For Si5Ge (Imm2), the question is which strain along [001] under uniaxial stress brings the volume per atom to 20.58 Å³, within 0.01 Å³. Runs with Tersoff in LAMMPS 22 Jul 2025 settle it. We are restricted to the settings 0, +1, +2 and +3 %, since these are the only ones for which calculations can be run.

A first calculation at 0 % yields 20.44 Å³.
The value so far is too low. Since stretching a crystal usually gives it more volume, the next setting lies on the side that corrects this, and it is +1 %. It gives 20.51 Å³.
Drawing a straight line through the last two results, we expect the target at about +2.0 %. The closest setting we can use is +2 %. It gives 20.58 Å³.
That is within the tolerance, and the search stops here.